# Finding the pressure that gives VMnS2O2 (Pm) a target lattice parameter a

For VMnS2O2 (Pm), we look for the pressure at which the lattice parameter a comes to 4.954 Å within 0.006 Å. All runs use PBEsol and are done in VASP. Runs can be done at 0, 4, 8 and 12 GPa, but not at any setting in between or beyond.

A first calculation at 0 GPa yields 5.074 Å.
Physics helps here: pressure usually shortens the lattice parameters. As the current value is too high, we move to 4 GPa. The result is 4.989 Å.
We are getting closer but are not there yet. A run further on, at 12 GPa, gives 4.953 Å.
This result is close enough, so no further runs are needed.
If we interpolate between the runs, the value of exactly 4.954 Å falls at about 11.78 GPa.